**Targeting a prescribed volume per atom of ZnS (wurtzite) via the strain along [11-20] under uniaxial stress**

The target is a volume per atom of 18.97 Å³ ± 0.02 Å³ for ZnS (wurtzite). The strain along [11-20] under uniaxial stress is varied and each setting is evaluated with PET-OMAD-S in UPET. Calculations are available only at the following settings: -3.6, -2.4, -1.2 and 0 %.

The first setting, 0 %, yields 19.23 Å³. It is known that stretching a crystal usually gives it more volume. As the value so far is too high, the search moves to −2.4 %, which gives 19.03 Å³. The linear estimate is −3.1 %. The nearest setting, −3.6 %, is calculated next and gives 18.92 Å³. Neither −3.6 % nor −2.4 %, two neighbouring settings whose results enclose the target of 18.97 Å³, comes within the tolerance. −3.6 % is closest, with 18.92 Å³. By linear interpolation, the target would be reached at about −3.1 %.